**Searching over the strain along [1-100] under uniaxial stress for a wanted density of ZrHfN2 (P-6m2)**

We look for the strain along [1-100] under uniaxial stress at which ZrHfN2 (P-6m2) has a density of 10.78 g/cm³. A result within 0.01 g/cm³ of this counts as a match. All runs use PBEsol in VASP. To answer this, we work with a short list of settings: -1.6, -0.8, 0, +0.8 and +1.6 %. No other settings can be used for the runs.

We begin at 0 %. This first run gives 10.69 g/cm³. At this point the result is too low. Here a basic fact helps us: stretching a crystal usually lowers its density. Following it, we choose -0.8 % for the next run and obtain 10.73 g/cm³. If we draw a straight line through the last two results, it meets the target at roughly -1.80 %. We take the closest available setting, -1.6 %, and get 10.78 g/cm³. Because this is within the tolerance, the search is finished after three runs.

It helps to see all the runs side by side, so they are summarized below in the order in which they were done.

| strain (%) | density (g/cm³) |
|---|---|
| 0 | 10.69 |
| -0.8 | 10.73 |
| -1.6 | 10.78 |